The task is to find the biaxial strain in the (001) plane giving PdPb2 (I4/mcm) a density of 11.643 g/cm³, to within 0.030 g/cm³. Runs are done with r2SCAN in GPAW 26.7.0. Runs are possible only at 0, +1.5, +3 and +4.5 %.

Run 1 at 0 % gives 12.209 g/cm³. It is known that stretching a crystal usually lowers its density. With the value too high, the next setting is +1.5 %, and it gives 12.016 g/cm³. A straight line through the last two results meets the target at about +4.4 %, so we run at the nearest available setting, +4.5 %, and get 11.626 g/cm³. This is within tolerance of the target, so the search ends.